Exercise: which of 11 crystals of three elements has a bulk modulus of 150.2 GPa, within 6.0 GPa? The bulk modulus is calculated one candidate at a time with PET-OMat-S in UPET. The mean nearest-neighbour distance of each candidate is known from earlier calculations and is listed below.

| candidate | structure | mean nearest-neighbour distance (Å) |
|---|---|---|
| Al12CuPt3 | Im-3m | 2.76 |
| Cr3Al4C6 | R-3m | 2.00 |
| Cd2TeS | R3m | 2.65 |
| TiNb2Co9 | Cmmm | 2.54 |
| Sc5RuN6 | P-3m1 | 2.23 |
| Zr4VN5 | R-3m | 2.24 |
| NiRuGe2 | P2_1/m | 2.42 |
| MnNi3Pt2 | P4/mmm | 2.57 |
| Cu5Se2S3 | R3m | 2.27 |
| YMgPt | P-62m | 2.85 |
| Ta4WC5 | Immm | 2.22 |

In earlier results for crystals of three elements, crystals with a larger mean nearest-neighbour distance mostly have a lower bulk modulus. This rule, which applies to crystals of three elements, directs the search. A first calculation, for Sc5RuN6, yields a bulk modulus of 208.4 GPa. The result exceeds the target. We therefore choose NiRuGe2, whose mean nearest-neighbour distance is larger (2.42 Å), and obtain 148.1 GPa. The search therefore ends with this crystal.